## Selecting from crystals that contain antimony by shear modulus

Among 11 crystals that contain antimony, we look for one with a shear modulus of 40.8 GPa, within 0.8 GPa. The shear modulus is calculated with PET-MAD-S 1.6 in UPET 0.3.1 for one candidate after another.

Earlier calculations give the following values of mean nearest-neighbour distance for the candidates.

```
candidate   structure  mean nearest-neighbour distance (Å)
AlGa2SbP2       I-4m2                                 2.43
Al2GaSbAs2      I-4m2                                 2.51
In4Sb3N         P-4m2                                 2.61
Ga5Sb2As2P       Imm2                                 2.46
Al3In2Sb5        Imm2                                 2.70
Ga4SbAsP2        Pmm2                                 2.43
Sb4As2PNF2         Cm                                 2.20
AlGa4Sb5        I-4m2                                 2.66
Ga3SbAsP           Cm                                 2.43
BiSbO4           Cmmm                                 2.05
In3SbP2          P3m1                                 2.59
```

To choose the next candidate, we use a trend seen in earlier results for crystals that contain antimony: where the mean nearest-neighbour distance is larger, the shear modulus is mostly lower.

The first candidate is Al3In2Sb5, and its shear modulus comes out as 24.1 GPa. This is too low, so we turn to a crystal with a smaller mean nearest-neighbour distance: AlGa2SbP2, whose mean nearest-neighbour distance is 2.43 Å. It gives 41.1 GPa. This crystal meets the requirement, which completes the search.